Finding the strain along [0001] under uniaxial stress at which In2CO (R-3m) reaches a target volume per atom

To find the strain along [0001] under uniaxial stress that gives In2CO (R-3m) a volume per atom of 14.17 Å³ (within 0.01 Å³), I ran a series of PBE calculations in SIESTA. The set of settings is fixed at -2.4, -1.6, -0.8 and 0 %, and runs outside that set are not possible.

At -2.4 % the result is 14.04 Å³. Here it helps to recall that stretching a crystal usually gives it more volume. The value is currently too low, so the next run uses -1.6 % and gives 14.10 Å³.

A linear estimate based on the last two runs suggests -0.67 %. The closest setting is -0.8 %, and the calculation there gives 14.17 Å³. This is within tolerance. The answer is -0.8 %, with 14.17 Å³ against the target of 14.17 Å³, found in three runs.